Calculations with PBEsol in GPAW 26.7.0 were used to determine the share of Si replaced by Ga at which the lattice parameter c of Si5Ge (Pm) reaches 9.4860 Å, within 0.0060 Å. No settings other than 0, 2.5, 5 and 10 % were considered in the calculations.

The value obtained in the first run, at 10 %, is 9.6021 Å. The extreme setting used first gave too high a value. Consequently, only the settings on one side were left to be tried, and the run with 5 % followed, yielding 9.5392 Å. A linear estimate through the last two results gives about 0.8 %. The closest available setting, 0 %, is used next and yields 9.4855 Å. The target 9.4860 Å is thereby reached within the tolerance, and no further runs were made.